This search looks for the biaxial strain in the (11-20) plane that gives Ti8C5 (R-3m) an in-plane stress of 3.92 GPa, within 0.40 GPa. All runs use r2SCAN+D3(BJ)-ATM in the unnamed plane-wave code. Runs can only be done at the following settings: -1, -0.5, +0.5 and +1 %.

We start at -1 % and get -4.15 GPa. So far the result is too low. The physics helps here: more stretching needs more tensile stress. Following that, we go to +0.5 %, which gives 1.98 GPa.

From a straight line through the last two points, the target should be at roughly +0.97 %. At +1 %, the nearest setting, we get 3.90 GPa. This is close enough to the target of 3.92 GPa, which ends the search after three runs.

Here are all the runs described above, in the order we did them:

<table>
<tr><th>strain (%)</th><th>in-plane stress (GPa)</th></tr>
<tr><td>-1</td><td>-4.15</td></tr>
<tr><td>0.5</td><td>1.98</td></tr>
<tr><td>1</td><td>3.90</td></tr>
</table>